### Search over thickness of a film with (11-20) faces for the surface energy of ScGaN2 (P3m1)

The aim was a surface energy of 1.397 J/m² for ScGaN2 (P3m1), with a tolerance of 0.007 J/m², reached by varying the thickness of a film with (11-20) faces. All runs were done in VASP 6.6.1 at the PBE level. Runs were available for 5.1, 6.8, 8.5 and 10.2 Å, and only for these.

The run at 8.5 Å came first and yielded 1.288 J/m². The first value fell short of the target, and a second run at 10.2 Å was needed to find the direction. It gave 1.262 J/m². The last step went the wrong way, so 6.8 Å, on the other side, was run next. It gave 1.291 J/m². Since the last step had not gone far enough, the search continued to 5.1 Å. The result was 1.400 J/m². Since this met the target within the tolerance, the search was complete after four runs.